Our aim was to find a candidate among 12 crystals of space group Pmm2 with a minimum optical phonon frequency within 5.00 cm⁻¹ of 41.52 cm⁻¹. The calculations were done one crystal at a time in VASP with LDA.

We start from the bulk moduli of the candidates, which were calculated before:

| candidate | bulk modulus (GPa) |
|---|---|
| SrZr2PbO6 | 147.3 |
| NiAg5Sn2 | 125.3 |
| Zn2PdRu | 201.6 |
| WMoN2 | 405.7 |
| Al4AsP3 | 85.9 |
| TaNbN2 | 366.7 |
| In6Sb2As3P | 56.1 |
| ZrMoSi2 | 165.0 |
| BaSrHfTiO6 | 173.2 |
| BaSrZrTiO6 | 162.8 |
| BaZr2PbO6 | 155.9 |
| CdSnTeSe | 42.6 |

Earlier results for crystals of space group Pmm2 show that those with a higher bulk modulus mostly have a higher minimum optical phonon frequency. We used this to guide which candidate to try. First we calculated BaZr2PbO6: 46.96 cm⁻¹. This is too high, so next we tried a crystal with a lower bulk modulus: SrZr2PbO6, whose bulk modulus is 147.3 GPa. It gives 56.96 cm⁻¹. This goes against the rule of thumb: SrZr2PbO6 takes us further from the target. Clearly the bulk modulus does not decide everything, so we continued. Since the result is above the target, a crystal with a lower bulk modulus comes next. NiAg5Sn2, at 125.3 GPa, gives 46.86 cm⁻¹. The linear estimate from the last two results is a bulk modulus of about 113.7 GPa. We chose Al4AsP3, the nearest of those left at 85.9 GPa, and got 96.93 cm⁻¹. With Al4AsP3 the value moved the wrong way, even though the rule of thumb said otherwise. The bulk modulus alone does not settle it, so we went on. As the result is too high, the search moves to a lower bulk modulus, choosing CdSnTeSe (42.6 GPa). This gives 42.50 cm⁻¹. This matches 41.52 cm⁻¹ within the tolerance, so the search is over.